Finding the right share of Si replaced by As for a target distance to the site's neighbours of NiSi (Pnma)

We want to find the share of Si replaced by As at which NiSi (Pnma) has a distance to the site's neighbours of 2.412 Å, to within 0.003 Å. The calculations use PBEsol in VASP 6.6.1. In this set of calculations, runs are possible at 0, 6.25, 12.5 and 25 % and nowhere in between.

At 25 %, the first result is 2.477 Å.

We started at the edge of the range and landed too high. From here the search can only go one way, so we try 12.5 %. This gives 2.461 Å.

The direction was right, but we are not there yet. At 0 %, further on, we get 2.413 Å.

This lands close enough to 2.412 Å, and we stop.

The following table gathers the runs discussed above and keeps the order in which they were run.

```
share replaced (%)	mean distance to neighbours (Å)
25	2.477
12.5	2.461
0	2.413
```